Among 11 crystals that contain iodine, I looked for one with a maximum zone-centre phonon frequency without LO shift of 116.2 cm⁻¹, within 8.0 cm⁻¹, calculating one at a time with LDA in GPAW 26.7.0.

The table gives the mean atomic mass, known beforehand, for each candidate.

```
candidate  structure  mean atomic mass (u)
Cs2ICl          R-3m                107.04
K2ICl           R-3m                 60.14
Na2AgI3        P-3m1                 89.09
AuI         wurtzite                161.94
Cd2PI           P3m1                 95.67
CsSnI2Br      P4/mmm                117.06
CuI           P4/nmm                 95.22
CsKHI           P4mm                 74.98
Rb3ICl2        P-6m2                 75.70
Na2ICl          R-3m                 52.08
CuI         wurtzite                 95.22
```

To choose, I relied on what earlier results show for crystals that contain iodine: where the mean atomic mass is higher, the maximum zone-centre phonon frequency without LO shift is mostly lower.

First up was CuI (P4/nmm), with a result of 169.1 cm⁻¹. Since the result was too high, I moved to a crystal with a higher mean atomic mass, Cs2ICl (107.04 u), and got 114.3 cm⁻¹. That matches the target of 116.2 cm⁻¹, so the search among the crystals ended here after two runs.